Selecting a crystal with a target Young's modulus from crystals of space group P4/mmm

We searched 10 crystals of space group P4/mmm for a crystal whose Young's modulus equals 217.9 GPa to within 10.0 GPa, calculating one candidate at a time with PET-OMAD-S in UPET 0.3.1. For each candidate, the volume per atom was already available from earlier calculations and is listed here.

```
candidate  volume per atom (Å³)
Mg2CdPCl3                  20.9
Al2CuRu                    13.0
Cd2SeS                     21.1
CuAu                       14.2
Al5GaN6                     8.5
Tl3I2Br                    33.5
Al2CuRh                    13.0
YTi2S4I                    24.7
ZnPdW6                     15.1
MnFe                       10.1
```

Candidates were selected using the trend found earlier for crystals of space group P4/mmm: a larger volume per atom mostly came with a lower Young's modulus. A first calculation for Cd2SeS yielded a Young's modulus of 84.8 GPa. As the last result was too low, the search moved to a smaller volume per atom and took CuAu (14.2 Å³), giving 112.2 GPa. The value was below the target. A crystal with a smaller volume per atom, Al5GaN6 at 8.5 Å³, was calculated next and yielded 478.0 GPa. The next candidate, Al2CuRu, was chosen for its larger volume per atom of 13.0 Å³, because the previous value was too high. It gave 218.2 GPa. This crystal was therefore the one sought, and the search ended.